The task is to find the pressure at which the minimum optical phonon frequency of HfO2 (fluorite) reaches 269.6 cm⁻¹, within 2.0 cm⁻¹, using PBE calculations in VASP. Only the settings 0, 4, 8 and 12 GPa were available for the runs.

With the setting at 0 GPa, the first result is 224.9 cm⁻¹.

With the first setting already at the limit of the range and its result too low, every remaining candidate lies on one side. Next in line is 8 GPa, with a result of 256.6 cm⁻¹.

Linear estimation from the last two runs gives about 11.3 GPa. At 12 GPa, the closest setting available, the result is 270.7 cm⁻¹.

That result lies close enough to 269.6 cm⁻¹, so no further run is needed.

Below, the runs are collected in the order in which they were performed.

| pressure (GPa) | min. optical phonon at Γ (cm⁻¹) |
|---|---|
| 0 | 224.9 |
| 8 | 256.6 |
| 12 | 270.7 |